# Tuning the minimum direct gap of ZrO2 (P4_2/nmc): a search over strain along [110] under uniaxial stress

To find the strain along [110] under uniaxial stress giving ZrO2 (P4_2/nmc) a minimum direct gap of 3.925 eV (tolerance 0.010 eV), a series of LDA calculations was carried out in SIESTA. Runs can be carried out at 0, +1, +2 and +3 %, and nowhere in between.

The initial calculation, at 0 %, returns 4.012 eV. With the first result too high at an end of the range, only one side of the settings was left to try. Setting +2 % came next and yielded 3.823 eV.

On a linear estimate from the two latest runs, the target lies near +0.9 %. The nearest setting is +1 %, giving 3.920 eV. The result is within the tolerance, and no further runs are needed.